Here is how I looked for the share of Si replaced by Ge that brings the density of W2MoSi6 (C222) to 9.18 g/cm³, within 0.10 g/cm³. All runs used PBEsol in SIESTA 5.4.2. Runs are possible at 0, 16.7, 50, 83.3 and 100 % and at no setting in between.

At 0 %, the first result was 8.72 g/cm³. After the first result came back too low at an end of the range, the search could only go one way. 16.7 % was next in line and returned 9.15 g/cm³. With that, the target of 9.18 g/cm³ is met within the tolerance, and the search is done.